**The biaxial strain in the (110) plane that gives Ca2MgGe2Pb (P-4m2) a chosen in-plane stress**

This entry records a search for the biaxial strain in the (110) plane at which Ca2MgGe2Pb (P-4m2) attains an in-plane stress of −0.9 GPa to within 0.2 GPa, using PBE in the unnamed plane-wave code. For this question the available runs cover -2.4, -1.2, +1.2 and +2.4 % only.

A first calculation at +1.2 % returns 0.9 GPa. Given that more stretching needs more tensile stress, a result that is too high calls for a move toward −2.4 %. The run there gives −2.1 GPa. A straight line through the last two runs reaches the target at about −1.0 %. The nearest available setting is −1.2 %, which gives −1.0 GPa. The answer is therefore −1.2 %, with a value of −1.0 GPa, reached in three runs.